**Which of the crystals that contain lithium has the wanted band gap**

We search 10 crystals that contain lithium for a band gap of 1.691 eV, allowing 0.200 eV. The candidates are calculated one after another with rSCAN, using VASP 6.6.1. We begin from earlier calculations, which give the following volume per atom for the candidates.

| candidate | structure | volume per atom (Å³) |
|---|---|---|
| LiGaSeS | I2_12_12_1 | 21.544 |
| Li2MgC2O6 | R-3 | 8.950 |
| LiPb | CsCl type | 22.338 |
| LiAlF4 | P-43m | 11.396 |
| LiSbTe2 | R-3m | 28.754 |
| LiZnP | half-Heusler | 15.406 |
| LiTa2AgO6 | Cmmm | 11.802 |
| LiIn2Ir | Heusler | 17.041 |
| Li6Br3N | Fm-3m | 17.924 |
| LiGa3 | Cu3Au type | 15.996 |

For crystals that contain lithium, earlier results show that volume per atom and band gap mostly move in opposite directions: a larger volume per atom usually means a smaller band gap. The choice follows from this.

We begin with LiIn2Ir. Its band gap comes out as 0.000 eV. This is too low, so the next candidate should have a smaller volume per atom: LiTa2AgO6, with 11.802 Å³. It gives 1.939 eV. To bring the value down, we pick a crystal whose volume per atom is larger: LiZnP, at 15.406 Å³. The result is 1.583 eV. The search is therefore complete after three runs, and this crystal is the answer.